### ReBiO4 (Cmcm): setting the density by way of the strain along [001] under uniaxial stress

The question here is at which strain along [001] under uniaxial stress the density of ReBiO4 (Cmcm) reaches 9.702 g/cm³, within 0.007 g/cm³, and we answer it with PET-MAD-S 1.6 calculations in UPET. We're limited here, because the only settings available for a run are -3, -2, -1 and 0 %.

We start at 0 %, which gives 9.604 g/cm³. The value so far is too low, and since stretching a crystal usually lowers its density, the next setting to try is −2 %, which gives 9.701 g/cm³. That is within the tolerance of the target, so the search stops here.